# Crystals of space group R3m that contain nitrogen screened by Young's modulus

Here we search 10 crystals of space group R3m that contain nitrogen for a Young's modulus of 318.89 GPa. The tolerance is 8.00 GPa. We calculate one candidate after the other with PBE in the unnamed code.

Here is the volume per atom of each candidate, as found in earlier calculations.

\begin{tabular}{lr}
\hline
candidate & volume per atom (Å³) \\
\hline
Sc3AlInN5 & 11.2 \\
Sc3AlGaN5 & 10.5 \\
Ga2In3N5 & 14.3 \\
YSc3GaN5 & 11.8 \\
YSc3InN5 & 12.4 \\
B4P3N & 10.4 \\
SrCaNCl & 21.3 \\
AlGaIn5N7 & 14.7 \\
Al2Ga2AsN3 & 13.5 \\
Mg4Si3SnN8 & 11.9 \\
\hline
\end{tabular}

Earlier results for crystals of space group R3m that contain nitrogen link the two properties the opposite way: a larger volume per atom mostly comes with a lower Young's modulus. This holds for crystals of space group R3m that contain nitrogen, and we use it to guide the choice.

We begin with SrCaNCl and get 79.72 GPa. We are below the target. So we look for a smaller volume per atom. YSc3InN5, at 12.4 Å³, gives 290.49 GPa. A linear estimate through the last two points gives a volume per atom of about 11.2 Å³. Among the remaining crystals, Sc3AlInN5 is nearest (11.2 Å³). We get 298.03 GPa. That is too low. So next we pick a crystal with a smaller volume per atom: B4P3N, at 10.4 Å³. It gives 318.70 GPa. It meets the target within the tolerance. We have found our crystal.